# Progress on a search of films that contain hafnium by minimum direct gap

Using r2SCAN in the unnamed code, we calculate the minimum direct gap of 10 films that contain hafnium one at a time until we find one at 1.311 eV, within 0.200 eV. Earlier calculations already give the mean nearest-neighbour distance for every candidate. These values are collected here.

| candidate | crystal structure | film | mean nearest-neighbour distance (Å) |
|---|---|---|---|
| Sr2HfSnO6(100) | I4/m | 5.8 Å | 2.0808 |
| HfSiO4(110) | I4_1/amd | 4.7 Å | 1.7206 |
| HfTiO4(001) | P2/c | 7.7 Å | 1.9372 |
| ScHfTaO6(100) | P4_2nm | 7.2 Å | 1.9515 |
| ThHfSi2O8(100) | I-4m2 | 10.3 Å | 1.7262 |
| Hf2Ti2TeO7(100) | – | 12 Å, Te at the surface | 1.9726 |
| Ba2HfSe4(100) | I4/mmm | 5.1 Å | 2.7608 |
| HfCu2Se3(110) | C2/m | 11.2 Å | 2.4016 |
| HfTiNi2Sn2(110) | Pmn2_1 | 3.8 Å | 2.3914 |
| ZrHfC2(10-10) | R-3m | 3.8 Å | 2.1615 |

Among films that contain hafnium, a larger mean nearest-neighbour distance has mostly gone together with a smaller minimum direct gap in earlier results. That trend helps decide which candidate to try next.

A first run for HfTiNi2Sn2(110) yields 0.281 eV. The target lies higher, so we went to a crystal with a smaller mean nearest-neighbour distance: ZrHfC2(10-10), at 2.1615 Å, which gives 0.641 eV. From a linear estimate through the last two points, the target corresponds to a mean nearest-neighbour distance near 1.7336 Å. The closest candidate left is ThHfSi2O8(100), at 1.7262 Å, which yields 4.906 eV. The last two results define a straight line that reaches the target at a mean nearest-neighbour distance of about 2.0931 Å. Among those left, Sr2HfSnO6(100) is closest (2.0808 Å), and its result is 3.673 eV. The search has ended without a match. Taken together, the results so far and the rule that guided the search place the wanted crystal at mean nearest-neighbour distance between 2.0808 Å and 2.1615 Å, but none of the untried candidates falls in that range. The nearest result came from ZrHfC2(10-10), at 0.641 eV.